For InSe (single layer), which share of In replaced by Ga gives an electron affinity of 3.94 eV within 0.03 eV? Calculations with PBEsol in GPAW answer this. The run grid is fixed at 0, 25, 62.5, 87.5 and 100 %. Points between these settings cannot be run.

First run, at 62.5 %: 4.15 eV. The value is above target. To find the direction, we run at 25 %. Result: 4.26 eV. The result moved away from the target. Next run is on the opposite side: 87.5 %. It gives 3.95 eV. This falls within the tolerance, and the search is done.

Run log, in chronological order:

| share replaced (%) | electron affinity (eV) |
|---|---|
| 62.5 | 4.15 |
| 25 | 4.26 |
| 87.5 | 3.95 |